**Zn2SeS (P-4m2): search over biaxial strain in the (001) plane for a target band gap**

Goal: a band gap of 1.229 eV for Zn2SeS (P-4m2), within 0.010 eV, by tuning the biaxial strain in the (001) plane. Calculations: LDA in CP2K. For this, I am restricted to runs at 0, +1.5, +3 and +4.5 %.

The first run, at 0 %, gives 1.524 eV. My starting point was already at the end of the range, and the result there was too high. That leaves only one direction to go, so the next run was +3 %, which gave 1.335 eV. A straight line through the last two runs reaches the target at about +4.7 %. The nearest setting available is +4.5 %, which gives 1.225 eV. Done. +4.5 % gives 1.225 eV, close enough to 1.229 eV.